## Band gap of CdSe (wurtzite) as a function of shear strain between [11-20] and [0001]

The target is a band gap of 1.089 eV for CdSe (wurtzite), within 0.005 eV. To find the shear strain between [11-20] and [0001] that gives it, runs with r2SCAN in the unnamed plane-wave code were made. Only the following settings are available for the runs: 0, +2.25, +4.5 and +6.75 %.

At 0 %, the first run gives 1.105 eV. A value that is too high, from a first run at an extreme setting, leaves settings on one side only. Next in line was +4.5 %, which gave 1.039 eV.

The target lies between the results at 0 % and +4.5 %, so the next run is at +2.25 %, between them. It gives 1.079 eV. Here no available setting meets the tolerance. The target of 1.089 eV falls between the results for the adjacent settings 0 % and +2.25 %. The closest result is 1.079 eV, from +2.25 %. On a straight line between the two, the target would lie at about +1.4 %.